There are 12 candidates, all crystals that contain sulfur. The goal is a band gap of 1.31 eV, with a tolerance of 0.07 eV. Calculations use HSE03 in VASP, one crystal at a time. These calculations start from structures relaxed with r2SCAN+D3(BJ).

The mean atomic mass of all candidates is already at hand:

```
candidate    structure  mean atomic mass (u)
Mo4TeSe4S3        P3m1                 76.96
TiSn2Se2S4        P3m1                 63.50
Cu2WS4           I-42m                 62.74
Mo2TeSeS2         P3m1                 77.10
ZrHf2TeSe4S         Cm                102.64
BeS              P-3m1                 20.54
WSnSeS3           P3m1                 79.62
Bi4Te3S3           R3m                131.49
Ga4SeS3             Cm                 56.76
W2TeS3          Pmc2_1                 98.58
WMo3S8            Imm2                 60.68
HfTiS4            P2/m                 59.10
```

Among crystals that contain sulfur, a higher mean atomic mass mostly goes with a smaller band gap. Earlier results show this. The choice of candidate follows it.

The first candidate is Bi4Te3S3. Its band gap comes out at 0.62 eV. Too low. ZrHf2TeSe4S, with a lower mean atomic mass of 102.64 u, comes next. It yields 0.50 eV. Against expectation, ZrHf2TeSe4S moved the result away from the target. The mean atomic mass does not explain everything. Since the value is too low, WSnSeS3 is taken next for its lower mean atomic mass of 79.62 u. The result is 0.24 eV. WSnSeS3 breaks the rule of thumb. Its result lies further from the target. So the mean atomic mass is not all that counts. Being too low, the result points towards a lower mean atomic mass, so Ga4SeS3 is tried next. Its mean atomic mass is 56.76 u, and it yields 2.13 eV. A straight line through the last two results points to a mean atomic mass of roughly 66.68 u. Among those left, TiSn2Se2S4 is nearest with 63.50 u. Its result is 0.72 eV. A straight line through the last two results puts the target at a mean atomic mass of about 60.68 u. Of the remaining candidates, WMo3S8 comes nearest, at 60.68 u. It gives 1.28 eV. WMo3S8 gives 1.28 eV. This meets the target, after six runs.